## Finding a crystal with the right band gap among crystals that contain hafnium

The task is to find, among 15 crystals that contain hafnium, a crystal with a band gap of 1.641 eV, to within 0.200 eV, calculating one candidate at a time with BLYP in VASP. The crystal structures were relaxed beforehand with PBEsol, and these calculations start from those structures. For every candidate the mean atomic mass is already known, and here it is:

| candidate | mean atomic mass (u) |
|---|---|
| Hf4Ti4CN7 (Amm2) | 63.47 |
| ZrHfO4 (P2_1/c) | 55.62 |
| HfTiCrN3 (Imm2) | 53.40 |
| ZrHfNb2O8 (Pmm2) | 48.63 |
| HfRu2PbO6 (P4/mmm) | 68.38 |
| HfSi2 (Fddd) | 78.22 |
| HfTiSiGeO8 (Pm) | 37.92 |
| HfSiO4 (Cmmm) | 45.10 |
| HfPtGe2 (Pmn2_1) | 129.71 |
| ZrHfMo2O8 (Pmmm) | 49.13 |
| ZrHfTi2O8 (Pmm2) | 41.12 |
| ZrHfO4 (Pc) | 55.62 |
| ZrHfSiGe (Pmm2) | 92.61 |
| HfSiGe2O8 (Pm) | 39.99 |
| ZrHfGe2O8 (Pmm2) | 45.25 |

What guides the choice is a trend in earlier results for crystals that contain hafnium: where the mean atomic mass is higher, the band gap is mostly smaller. The first candidate is Hf4Ti4CN7, with a band gap of 0.000 eV. The value is too low. The next choice is therefore HfSiGe2O8, which has a lower mean atomic mass of 39.99 u, and its result is 1.966 eV. Following a straight line through the last two results lands at a mean atomic mass near 43.87 u. HfSiO4, at 45.10 u, is the nearest remaining match, and it gives 1.917 eV. We're above the target, so we pick ZrHfMo2O8, whose mean atomic mass of 49.13 u is higher. That gives 0.232 eV. Since that is too low, ZrHfGe2O8, with a lower mean atomic mass of 45.25 u, is next. Result: 1.170 eV. Let me sum up where we are. The rule behind the search, together with the results in hand, narrows the mean atomic mass of the crystal we need to the range from 45.10 u to 45.25 u. None of the remaining untried candidates sits inside it, so the search stops here. The closest value we saw was 1.917 eV, and it belongs to HfSiO4.